Which of 10 crystals that contain silicon has an elastic constant C13 of 60 GPa, within 4 GPa? We calculate the elastic constant C13 of one candidate at a time with MACE-MPA-0 in MACE. From earlier calculations, the volume per atom of each candidate is known. The values are as follows.

| candidate | structure | volume per atom (Å³) |
|---|---|---|
| Co2Pt3Si10 | I4/mmm | 14.964 |
| Hf5Si4N | R-3m | 17.257 |
| ScHfSi | P6_3/mmc | 18.541 |
| VCoNiSi6 | I4mm | 13.869 |
| HfSi5N8 | I-4 | 10.657 |
| Nb2SiN3 | P-3m1 | 10.122 |
| TaWSi2Ge2 | P4mm | 14.851 |
| NbVSiC | R3m | 13.063 |
| Co2Ni3Si10 | R-3m | 13.242 |
| Si7C5 | P3m1 | 11.826 |

For crystals that contain silicon, earlier results link the two properties in opposite directions: where the volume per atom is larger, the elastic constant C13 is mostly lower. That pattern steers the search.

First up is TaWSi2Ge2, yielding 87 GPa. Too high. We turn to Co2Pt3Si10, whose volume per atom is larger at 14.964 Å³, and obtain 138 GPa. Co2Pt3Si10 goes the wrong way, which shows that the volume per atom alone does not decide the outcome. We carry on. To bring the value down, we try ScHfSi, with a volume per atom of 18.541 Å³, which is larger. It returns 58 GPa. That matches the target of 60 GPa, and the search ends after three runs.